This search looks for a crystal with an elastic constant C12 of 45.6 GPa, within 5.0 GPa, among 10 crystals of space group R3m. The elastic constant C12 is calculated with PET-OMAD-S in UPET 0.3.1, one candidate at a time.

The table below gives the known formation energy of each candidate. The values are taken from earlier calculations.

```
candidate     formation energy (eV/atom)
Y2Sc2InN5                          −1.52
Al3Ga2SbAs4                        −0.30
Si5Sn2                              0.14
Ti3Ta2Nb2N7                        −1.50
TaNb2WP4                           −0.45
In4SbP3                            −0.13
ZnCd2HgSe2S2                       −0.52
AlGa3InSb5                         −0.10
Ga3In2Sb5                          −0.09
Cd2TeS                             −0.46
```

The choice of candidates is guided by earlier results for crystals of space group R3m. In these, the elastic constant C12 is mostly lower when the formation energy is higher. Cd2TeS is calculated first. It gives 36.2 GPa. The target is higher than this result. The next choice is ZnCd2HgSe2S2, whose formation energy is lower, at −0.52 eV/atom. It gives 43.5 GPa. This crystal is the one that was looked for. The search ends here.